### Search over the thickness of a film with (11-20) faces for a target ionisation energy of Li4CdP2 (R-3m)

For Li4CdP2 (R-3m), the thickness of a film with (11-20) faces was varied to bring the ionisation energy to 4.246 eV, within 0.008 eV. Each run was a PBE calculation in GPAW. The only settings at which runs could be carried out were 4.4, 6.6, 8.7 and 10.9 Å.

The first setting tried was 6.6 Å, and the result was 4.190 eV. The value was below the target. Since one run could not show the direction, a second run was made at 4.4 Å, which gave 3.787 eV.

The change moved away from the target, so I went to the other side, to 8.7 Å. It gave 4.220 eV. The last step had not gone far enough, although the direction was correct. The next run, at 10.9 Å, gave 4.241 eV. The result was within the tolerance, and the search ended here after four runs.